The question here is at which strain along [010] under uniaxial stress the volume per atom of Si2GeSnO8 (C2) reaches 15.61 Å³, within 0.02 Å³, and calculations with PBEsol in the unnamed code are used to answer it. Only the settings 0, +1.2, +2.4 and +3.6 % are open to calculation, which means that the value in question has to be located within this fixed set.

At +3.6 %, the starting point, the result is 15.75 Å³. It is known that stretching a crystal usually gives it more volume. With the current value too high, this fixes the side on which the search must continue, and the run with +1.2 % returned 15.48 Å³. A linear estimate from the last two results places the target at about +2.4 %, so the next run is made at +2.4 %, the closest setting available, and gives 15.61 Å³. The result falls within the tolerance of the target, and the search is complete after three runs.